# The volume per atom of InSb (Immm) as a function of biaxial strain in the (100) plane: work so far

We want to find the biaxial strain in the (100) plane at which the volume per atom of InSb (Immm) comes to 26.083 Å³, to within 0.020 Å³, using PBEsol calculations in GPAW. The available settings are -1.5, -1, -0.5 and 0 %, and any answer must come from this list.

A first run at 0 % yields 26.413 Å³. Our current value was too high. Physics helps here: stretching a crystal usually gives it more volume. That fixes the side of the next setting, -0.5 %, and the run there gave 26.220 Å³. From a linear estimate through the last two points, the target lies near -0.85 %. We ran the closest available setting, -1 %, and obtained 26.086 Å³. The value is within the tolerance, and we stopped the search at this point, after three runs in total.